# Crystals of space group C2/m screened by band gap

The aim was to find which of 13 crystals of space group C2/m had a band gap of 2.84 eV, within 0.10 eV. The band gap was calculated for one candidate at a time with PBE in GPAW 26.7.0. Before these calculations, all structures were relaxed with PBEsol.

Each candidate's mean atomic mass was known beforehand, as listed here.

\begin{tabular}{lr}
\hline
candidate & mean atomic mass (u) \\
\hline
Ga4GeO8 & 37 \\
ZrTiCo4Si4 & 49 \\
Al4GeO8 & 24 \\
Rb2TeSe4 & 88 \\
Mg2ZnO3 & 27 \\
HfSn3O8 & 55 \\
Sc4AlInN6 & 34 \\
Ni3Sb4 & 95 \\
InPOF5 & 32 \\
Cd2As2O7 & 44 \\
Si2Sn & 58 \\
In4GeO8 & 51 \\
Li2TaNbO6 & 38 \\
\hline
\end{tabular}

Candidates were chosen using a trend seen in earlier results for crystals of space group C2/m, where a higher mean atomic mass mostly came with a smaller band gap. The search started from Sc4AlInN6, which gave 0.98 eV. To raise the value, a lower mean atomic mass was needed. Al4GeO8, with a mean atomic mass of 24 u, came next and gave 3.97 eV. From the last two results, a straight line pointed to a mean atomic mass of about 28 u. The remaining crystal closest to this was Mg2ZnO3, with 27 u. Its result was 2.79 eV. The search ended here, since this crystal was the one being looked for.